Finding the pressure that gives ReMoSe4 (P-6m2) a chosen volume per atom

I want to find the pressure at which ReMoSe4 (P-6m2) has a volume per atom of 18.8 Å³, within 0.1 Å³. For this I use rev-vdW-DF2 in VASP. I can only run the calculation at 0, 1.5, 3 and 4.5 GPa, so I will restrict the search to these settings.

The first run, at 0 GPa, gives 20.3 Å³.
The current result is too high. I use the fact that pressure lowers the volume per atom, so 1.5 GPa is the natural next step. It gives 19.6 Å³.
From a straight line through the two latest points I estimate about 3.2 GPa. So I run at 3 GPa, the nearest setting available, and find 19.1 Å³.
The linear estimate from the last two runs is about 3.9 GPa. The nearest setting I can use is 4.5 GPa, and there I obtain 18.7 Å³.
The result lies within the tolerance of the target, so I am done after four runs.